### Looking through crystals that contain scandium for a set elastic constant C11

Here are 11 crystals that contain scandium. We want one whose elastic constant C11 comes to 170 GPa, within 10 GPa. Candidates are calculated one after another with PET-OMAD-S in UPET.

For each candidate, the formation energy comes from earlier calculations. They are listed below.

```
candidate,formation energy (eV/atom)
ScInN2 (P-3m1),-0.955
Sc2AlGa (P4/mmm),-0.547
ScZn2 (I4/mmm),-0.277
ScInN2 (P4/nmm),-0.938
Sc2TaNbN4 (P-6m2),-1.699
Sc4In3N7 (R-3m),-1.101
YSc3InN5 (I4mm),-1.539
Y2Sc3GaN6 (R3),-1.562
La2Sc2Si3 (P-6m2),-0.348
ScAgSeS (R3m),-1.136
Sc4GaN5 (R-3m),-1.706
```

The choice of candidates draws on a trend seen in crystals that contain scandium. There, a higher formation energy mostly goes with a lower elastic constant C11. The first calculation is for Sc4In3N7. It yields 376 GPa. That is too high, so the next candidate should have a higher formation energy. The choice is La2Sc2Si3, whose formation energy is −0.348 eV/atom. It gives 63 GPa. Following a straight line through the last two points leads to a formation energy of about −0.605 eV/atom. Among the remaining crystals, Sc2AlGa is closest, at −0.547 eV/atom. It yields 164 GPa. The result falls within the tolerance. This is the crystal the search set out to find.